At which share of Li replaced by Na does the mean nearest-neighbour distance of LiNbO3 (R-3) reach 1.9490 Å, within 0.0030 Å? This is answered here by calculations with PBE in VASP. The runs were limited to 0, 25, 50, 75 and 100 %, and any answer has to be chosen from among these settings.

A first calculation at 100 % yields 1.9972 Å. The search began at one boundary of the settings, where the value proved too high. Moving to the only side left, it tries 75 % and finds 1.9843 Å.

A linear estimate from the last two results puts the target near 7 %. We run the closest available setting, 0 %, and obtain 1.9471 Å. Since this lies within the tolerance, the search is finished.